**Search over biaxial strain in the (0001) plane for the target strain normal to the plane of Ga2AsP (P3m1)**

At which biaxial strain in the (0001) plane does the strain normal to the plane of Ga2AsP (P3m1) reach 1.10 %, within 0.10 %? We answer this with PET-OMAD-S calculations in UPET 0.3.1. The available runs cover -3, -1.5, +1.5 and +3 % and no other settings.

A first run at +3 % returns −1.09 %.

The value so far is too low. Since a crystal that is stretched in a plane usually gets thinner across it, the search moves to +1.5 %, which gives −0.55 %.

A linear estimate from the last two runs puts the target near −3.1 %. We run at −3 %, the closest available setting, and obtain 1.35 %.

Since the runs at −3 % and +1.5 % bracket the target, we try −1.5 % in between and obtain 0.64 %.

The search ends without a match. −3 % and −1.5 % are adjacent settings whose results enclose the target of 1.10 %, but neither lies within the tolerance. The best result comes from −3 %, which gives 1.35 %. Interpolating linearly, the target corresponds to about −2.5 %.